We want to know the thickness of a film with (001) faces for which the electron affinity of SiO2 (P4_32_12) comes to 3.474 eV within 0.010 eV. Calculations with HSE06@PBE, carried out in GPAW 26.7.0, will tell us. The structures entering these calculations come from an earlier relaxation with LDA. The set of possible settings is fixed: runs can be made at 5.2, 8.6, 12 and 15.5 Å, but not at any other value.

As a starting point we take 5.2 Å, and the result is 3.682 eV.

Since the first run already sat at an end of the range and came out too high, the search can only move the other way. 12 Å gives 3.530 eV.

That moved us towards the target without reaching it, so the next run is further on, at 15.5 Å. It gives 3.479 eV.

The result is within the accepted tolerance, so we can stop.